Question: at which number of layers does the electron affinity of WMoS4 (Pmma) reach 3.57 eV, within 0.01 eV? Calculations with PBE0@PBE in GPAW are used to answer it. Structures used here had been relaxed beforehand with PBE+D3(BJ). Runs are available only at 1, 2, 3 and 4 layers.

First, at 1 layer: 3.32 eV. Too low at the extreme setting means every candidate left lies on one side of it. The next run uses 3 layers and returns 3.57 eV. That is within tolerance of the target, so the search stops here.